The pressure is sought at which the lattice parameter a of LiV4BiO12 (P-1) comes to 4.9788 Å, within 0.0070 Å. The lattice parameter a is calculated with CHGNet 0.3.0+D3(BJ) in the chgnet package. Runs can be made only at 0, 2.5, 5, 7.5 and 10 GPa.

First run, at 0 GPa: 5.0327 Å.
It is known that pressure usually shortens the lattice parameters. With the value too high, the search moves to 5 GPa, which gives 4.9608 Å.
The results at 0 GPa and 5 GPa lie on either side of the target. At 2.5 GPa, between the two: 4.9791 Å.
The target is 4.9788 Å, and this result is within the tolerance. Total: three runs.
For exactly 4.9788 Å, interpolation between runs points to about 2.54 GPa.

Summary of runs in the sequence carried out:

```
pressure (GPa),a (Å)
0,5.0327
5,4.9608
2.5,4.9791
```